How the pressure must be set to reach the wanted minimum direct gap in Al2InF9 (P4/mmm)

Which pressure gives Al2InF9 (P4/mmm) a minimum direct gap of 5.270 eV, within 0.030 eV? Runs with PBEsol in VASP settle this. Restrict the search to 0, 1.5, 3 and 6 GPa, since these are the only settings at which runs can be carried out.

Run 1 at 0 GPa: 5.131 eV. Since the first run was already at an end of the range and came out too low, all remaining settings lie on one side. 1.5 GPa is next and gives 5.291 eV. The target of 5.270 eV is met at 1.5 GPa (5.291 eV), after two runs. Exactly 5.270 eV corresponds, by interpolation, to about 1.30 GPa.